# On the choice of biaxial strain in the (0001) plane that gives Si3Ge (R3m) a desired volume per atom

We ask what biaxial strain in the (0001) plane brings the volume per atom of Si3Ge (R3m) to 20.310 Å³, allowing a deviation of 0.050 Å³. The answer is sought through calculations with LDA in CP2K 2026.2. The search is confined to the settings -1.5, -0.75, 0, +0.75 and +1.5 %, since these are the only ones at which a run can be made.

At 0 %, the starting point, the result is 20.064 Å³. It is known that stretching a crystal usually gives it more volume. With the current value too low, this fixes the side on which the search must continue, and the run with +1.5 % returned 20.549 Å³. A linear estimate from the last two results places the target at about +0.76 %, so the next run is made at +0.75 %, the closest setting available, and gives 20.305 Å³. The result falls within the tolerance of the target, and the search is complete after three runs.